This section follows a search for the strain along [11-20] under uniaxial stress that brings the volume per atom of Te (P3_221) to 31.232 Å³, with a tolerance of 0.010 Å³, based on PBEsol+D3 runs in SIESTA. Runs are available at -0.8, 0, +0.8 and +1.6 % and at no other settings, which means the setting in question can only be one of these.

The search begins at 0 %, where the result is 31.136 Å³. It is known that stretching a crystal usually gives it more volume. With the current value too low, this pointed the search toward +1.6 %, and the run there gave 31.299 Å³. From a straight line through the last two runs, the target should be reached at about +0.94 %. The next run is therefore made at +0.8 %, the nearest setting available, and gives 31.230 Å³. Since the value is within the tolerance, the search ends at this run, having used three runs in total.